The question is which of 11 crystals that contain nitrogen has a minimum direct gap of 0.49 eV, within 0.10 eV. We calculate the minimum direct gap with LDA in Quantum ESPRESSO 7.5, one candidate at a time. Earlier calculations already give the mean nearest-neighbour distance for every candidate. These values are collected here.

```json
[
  {"candidate": "YAlN2", "structure": "P-6m2", "mean nearest-neighbour distance (Å)": 2.135},
  {"candidate": "SrCN2", "structure": "R-3m", "mean nearest-neighbour distance (Å)": 1.565},
  {"candidate": "Ge3N4", "structure": "P6_3/m", "mean nearest-neighbour distance (Å)": 1.824},
  {"candidate": "Li2SiN2", "structure": "I4/mmm", "mean nearest-neighbour distance (Å)": 1.763},
  {"candidate": "YGa2InN4", "structure": "P-42m", "mean nearest-neighbour distance (Å)": 2.016},
  {"candidate": "Sc3InN4", "structure": "P4/mmm", "mean nearest-neighbour distance (Å)": 2.203},
  {"candidate": "Ge2SiN4", "structure": "Pm", "mean nearest-neighbour distance (Å)": 1.773},
  {"candidate": "ScInN2", "structure": "P-4m2", "mean nearest-neighbour distance (Å)": 2.089},
  {"candidate": "B2AsN", "structure": "P-6m2", "mean nearest-neighbour distance (Å)": 1.747},
  {"candidate": "AlB3N4", "structure": "P-6m2", "mean nearest-neighbour distance (Å)": 1.552},
  {"candidate": "YScAlN3", "structure": "P3m1", "mean nearest-neighbour distance (Å)": 2.192}
]
```

Among crystals that contain nitrogen, a larger mean nearest-neighbour distance has mostly gone together with a smaller minimum direct gap in earlier results. That trend helps decide which candidate to try next.

For the first candidate, AlB3N4, the result is 2.33 eV.

The target lies lower, so we went to a crystal with a larger mean nearest-neighbour distance: YGa2InN4, at 2.016 Å, which gives 1.48 eV.

Since the value is too high, we picked Sc3InN4, which has a larger mean nearest-neighbour distance of 2.203 Å. The result is 0.17 eV.

Drawing a straight line through the last two results, we expect the target at a mean nearest-neighbour distance of roughly 2.157 Å. YAlN2, with 2.135 Å, is the nearest remaining candidate and gives 0.55 eV.

This is within the tolerance, so this crystal is the one sought.